Search over pressure for a set mean nearest-neighbour distance of MgTi2O5 (Cmcm)

Target: a mean nearest-neighbour distance of 1.866 Å for MgTi2O5 (Cmcm), within 0.001 Å. To get there, the pressure is changed and each run is calculated in LAMMPS with rigid-ion Morse. Runs can be done only at 0, 3, 6 and 9 GPa.

First run at 0 GPa: 1.886 Å. So far the value is too high. Known from physics: pressure usually brings the atoms closer together. Next run uses 6 GPa and gives 1.872 Å. Straight-line estimate: 8.6 GPa. The run at 9 GPa, nearest to it, yields 1.866 Å. That meets the target: 9 GPa, with 1.866 Å, after three runs.